Among 14 films with (10-10) faces, we looked for one with an ionisation energy of 5.175 eV, within 0.080 eV. The ionisation energy was calculated with r2SCAN in GPAW 26.7.0, candidate by candidate. Earlier work had computed the band gap for all candidates. The values follow.

```
candidate,crystal structure,film,band gap (eV)
Cs2MgCdBr6(10-10),P-3m1,6.6 Å,4.19
ZrSiC2(10-10),P6_3mc,14.2 Å,0.24
MgO(10-10),wurtzite,14.3 Å,3.57
HgS(10-10),wurtzite,7.2 Å,0.95
BeS(10-10),wurtzite,17.7 Å,3.99
BP(10-10),wurtzite,13.8 Å,0.66
AlGaInAs3(10-10),P6_3mc,7.1 Å,1.27
LiAgCl2(10-10),R-3m,6.4 Å,1.75
AlInO3(10-10),P6_3/mmc,11.4 Å,1.87
ZnSe(10-10),P6_3mc,3.4 Å,2.66
MgZnO2(10-10),R-3m,4.3 Å,1.18
MgTe(10-10),wurtzite,11.9 Å,3.09
CsICl2(10-10),R-3m,5.4 Å,2.37
CsCdBr3(10-10),P6_3/mmc,13.2 Å,3.73
```

Among films with (10-10) faces, a larger band gap had mostly gone with a higher ionisation energy in earlier results. We used this to choose.

First came AlInO3(10-10). Its ionisation energy was 5.726 eV.

Too high. The next candidate needed a smaller band gap. MgZnO2(10-10) had 1.18 eV and gave 4.159 eV.

A linear estimate placed the target at a band gap of about 1.63 eV. Among the remaining crystals, LiAgCl2(10-10) was closest at 1.75 eV. It came out at 6.192 eV.

A straight line through the last two results put the target at a band gap of about 1.46 eV. Of the crystals left, AlGaInAs3(10-10) came nearest, with 1.27 eV. It gave 5.144 eV.

This crystal met the target of 5.175 eV. The search ended.